**Tuning the volume per atom of LaCrTeO6 (P-31c) by strain along [11-20] under uniaxial stress**

The target is a volume per atom of 13.746 Å³ for LaCrTeO6 (P-31c), with a tolerance of 0.005 Å³. The setting varied is the strain along [11-20] under uniaxial stress. Each run uses MACE-MPA-0 in MACE. Only the settings 0, +0.75, +1.5 and +2.25 % were available for the runs.

We begin at +1.5 %. The result is 13.773 Å³. The value obtained so far is too high. Since stretching a crystal usually gives it more volume, the search moves to +0.75 %. This run gives 13.743 Å³. The tolerance is met, and the search stops after two runs.